### Matching a target band gap within crystals that contain nitrogen

The study searches 10 crystals that contain nitrogen for one with a band gap of 1.45 eV, within 0.20 eV. We compute the band gap for one candidate after another, using HSE06 in VASP. Before these calculations, we relax the crystal structures with PBEsol.

For every candidate, we know the mean atomic mass in advance, as the table shows.

| candidate | mean atomic mass (u) |
|---|---|
| TiSi2GeN4O2 (P1) | 26 |
| Ba2VBiN4 (P4mm) | 74 |
| Sc4AlGaN6 (Cmmm) | 30 |
| AlIn5N6 (P-4m2) | 57 |
| Zr3Si3N8 (Pm) | 34 |
| Al2GaAs2N (P3m1) | 48 |
| AlIn3Sb3N (R3m) | 94 |
| AlGaSbN (P3m1) | 58 |
| Al2In2PN3 (Cm) | 45 |
| ScAl2GaN4 (Cm) | 28 |

The search draws on earlier results for crystals that contain nitrogen, in which the band gap is mostly smaller where the mean atomic mass is higher. For Al2In2PN3, the first candidate, we obtain a band gap of 0.60 eV. Too low. The next candidate, Sc4AlGaN6, has a lower mean atomic mass (30 u) and yields 1.39 eV. That matches the target of 1.45 eV, and the search stops after two runs.